**Protocol: the share of Se replaced by S needed for a target density of Ag4TeSe5 (I4/m)**

At which share of Se replaced by S does the density of Ag4TeSe5 (I4/m) come to 6.633 g/cm³, within 0.050 g/cm³? I settle this with r2SCAN calculations in VASP. The set of settings I can compute is fixed to 0, 40, 60, 80 and 100 %, and no other setting can be checked.

The first run, at 40 %, gives 6.828 g/cm³. The value is above the target, and one run does not show the direction. A second run at 0 % gives 7.247 g/cm³. I estimate the target at about 59 % with a straight line through the previous two runs. Running at 60 %, the nearest setting, I obtain 6.640 g/cm³. That meets the target of 6.633 g/cm³ within the tolerance, and the search ends after three runs.

The table below lists all runs described above, in the order in which I made them.

```
share replaced (%),density (g/cm³)
40,6.828
0,7.247
60,6.640
```